The question is at which biaxial strain in the (001) plane the density of HfTi3O8 (Cmmm) reaches 5.80 g/cm³, within 0.01 g/cm³. We answer it with LDA calculations in SIESTA. Keep in mind that the calculations are available at -1, -0.5, 0, +0.5 and +1 % and at no other settings.

We start at 0 %. This gives 5.88 g/cm³.

At this point the result is too high. It is known that stretching a crystal usually lowers its density. Following that, the next run uses +1 %, and the value there is 5.80 g/cm³.

That result is close enough to the target, and the search ends.